**A crystal with a set maximum zone-centre phonon frequency without LO shift among crystals that contain rubidium**

Goal: find among 11 crystals that contain rubidium one with a maximum zone-centre phonon frequency without LO shift of 410.8 cm⁻¹ within 20.0 cm⁻¹. Candidates are calculated one after another using PET-MAD-S 1.6 in UPET. The following table gives the bulk modulus of each candidate. All values come from earlier calculations.

```
candidate            bulk modulus (GPa)
RbSrInP2 (P-4m2)                     20
Rb2CaZnF6 (P4/mmm)                   63
RbNaMg2F6 (P4/mmm)                   79
CsRbHfF6 (P3m1)                      27
Rb5CuSe3 (P-62m)                     13
RbBr2F (P4/mmm)                      21
Cs3RbI2Br2 (R-3m)                    10
Rb2NaBiF6 (P4/mmm)                   38
Rb2CuBiCl6 (P4/mmm)                  31
Rb4PBr (P-6m2)                       12
RbNaF2 (P4/mmm)                      36
```

For crystals that contain rubidium, earlier results link bulk modulus and maximum zone-centre phonon frequency without LO shift. A higher bulk modulus mostly means a higher maximum zone-centre phonon frequency without LO shift. The next candidate is chosen on that basis.

The search starts with RbNaF2, which gives 296.3 cm⁻¹. The value is too low, so the search moves to a higher bulk modulus. Rb2CaZnF6 has 63 GPa, and its result is 489.6 cm⁻¹. Too high. So the next pick has a lower bulk modulus. Rb2NaBiF6, with 38 GPa, gives 449.9 cm⁻¹. Search ended without a match. From the results so far and the search rule, the wanted crystal should have a bulk modulus between 36 GPa and 38 GPa. No untried candidate has a bulk modulus in that range. Closest result: Rb2NaBiF6, at 449.9 cm⁻¹.